# Maximum gap near the Fermi level of antimony-doped crystals: screening for a target value

Target: maximum gap near the Fermi level of 2.22 eV, within 0.07 eV, among 12 antimony-doped crystals. Method r2SCAN, program VASP 6.6.1, one candidate per run. The distance to the site's neighbours of each candidate, taken from earlier calculations, is listed below.

```
candidate  crystal structure                      defect  mean distance to neighbours (Å)
BeTe             zinc blende  Sb-doped, cell of 32 atoms                           2.4233
MgTiO3                   R3c  Sb-doped, cell of 40 atoms                           1.9999
K2PtCl4               P4/mmm  Sb-doped, cell of 28 atoms                           2.6491
Si7SnC8                F-43m  Sb-doped, cell of 32 atoms                           2.1031
Hf3N4                  I-43d  Sb-doped, cell of 28 atoms                           2.3862
HfSn3S8                 R-3m  Sb-doped, cell of 24 atoms                           2.6205
CaMg2Bi2               P-3m1  Sb-doped, cell of 30 atoms                           3.0603
Sn3N4                  Fd-3m  Sb-doped, cell of 28 atoms                           2.1189
CdGeO3                  R-3c  Sb-doped, cell of 40 atoms                           2.0051
Sr3Sn2O7                Cmcm  Sb-doped, cell of 24 atoms                           2.0532
Si6Ge                    R3m  Sb-doped, cell of 42 atoms                           2.5675
Si2SnN4               P2_1/m  Sb-doped, cell of 28 atoms                           2.0068
```

Earlier results for antimony-doped crystals show that those with a larger distance to the site's neighbours mostly have a smaller maximum gap near the Fermi level. This trend, which holds for antimony-doped crystals, was used to guide the choice. The first candidate is Sb-doped Sn3N4. Its maximum gap near the Fermi level comes out as 0.41 eV. Below target, hence a candidate with a smaller distance to the site's neighbours: Sb-doped MgTiO3 (distance to the site's neighbours 1.9999 Å) gives 3.30 eV. From a straight line through the latest two points, a distance to the site's neighbours of about 2.0444 Å is expected. Sb-doped Sr3Sn2O7 (2.0532 Å) is calculated next: 2.26 eV. This crystal is the one sought, and the search ends here.